For MgO (rock salt), the share of Mg replaced by Zn is sought that yields a density of 4.3 g/cm³, with a tolerance of 0.2 g/cm³. Answers are obtained from PBE calculations carried out with Quantum ESPRESSO. In the present work, only the settings 0, 25, 50, 75 and 100 % were accessible to calculation.

A first calculation is made at 100 %, giving 6.7 g/cm³. A result that is too high at the outermost setting leaves only one direction open. The subsequent run therefore used 75 %, for which the value was 5.9 g/cm³. A straight line through the last two runs reaches the target at approximately 25 %. The nearest available setting, 25 %, gives 4.3 g/cm³. This falls within the tolerance, and the search is accordingly concluded.